Finding the biaxial strain in the (001) plane that gives MnFeCo2 (Imm2) a chosen volume per atom

The aim here is to find the biaxial strain in the (001) plane at which MnFeCo2 (Imm2) has a volume per atom of 10.85 Å³, within 0.04 Å³. The volume per atom was calculated with PBEsol in VASP 6.6.1. Runs could be performed only at -2.4, -1.2, 0, +1.2 and +2.4 %.

A first run at 0 % gives 11.07 Å³. At this point the value is too high. It is known that stretching a crystal usually gives it more volume. Following this, we chose -1.2 %, which gives 10.87 Å³. With this, the target of 10.85 Å³ is met within the tolerance, and the search is finished after two runs.